**Search over pressure for a target minimum optical phonon frequency in Al2CoRu (P4/mmm)**

Which pressure gives Al2CoRu (P4/mmm) a minimum optical phonon frequency of 195.1 cm⁻¹, within 0.9 cm⁻¹? Runs with PBEsol in Quantum ESPRESSO are used to find it. Runs are available only at 0, 3, 6 and 9 GPa.

The first setting is 6 GPa. It gives 192.4 cm⁻¹. The value is below the target. The direction is not yet known. A second run at 0 GPa gives 183.2 cm⁻¹. A linear estimate from the last two runs puts the target near 7.8 GPa. The closest setting is 9 GPa, which gives 196.7 cm⁻¹. No setting meets the target of 195.1 cm⁻¹. The two neighbouring settings 6 GPa and 9 GPa give results on either side of it. Both miss the tolerance. The best available setting is 9 GPa, which gives 196.7 cm⁻¹. Linear interpolation puts the target near 7.9 GPa.